To find at which thickness of a film with (10-10) faces the band gap of ZnSe (wurtzite) comes to 2.562 eV, within 0.040 eV, we ran calculations with PBE in GPAW. The crystal structures had been relaxed with PBEsol before these calculations were run. Runs are possible at 3.5, 6.9, 10.4 and 13.8 Å and at no other setting.

We start at 10.4 Å, which gives 1.813 eV. The value is too low, and a single run does not indicate the direction. A second run at 3.5 Å therefore follows, and it gives 2.569 eV. The value falls within the tolerance of the target, which completes the search in two runs.